The volume per atom of ZrTiMo2Si4 (Pmm2) was to be brought to 15.930 Å³, within 0.010 Å³, by choice of the strain along [001] under uniaxial stress. The runs used PBE in Quantum ESPRESSO 7.5. Only the settings -2, -1, 0, +1 and +2 % were available for the runs.

The run at 0 % came first and gave 15.861 Å³. The value so far was too low. Since stretching a crystal usually gives it more volume, the next run used +2 %, which gave 16.004 Å³. From the last two runs, a linear estimate pointed to about +1.0 %. At +1 %, the nearest setting available, the result was 15.935 Å³. This was within the tolerance, and the search ended after three runs.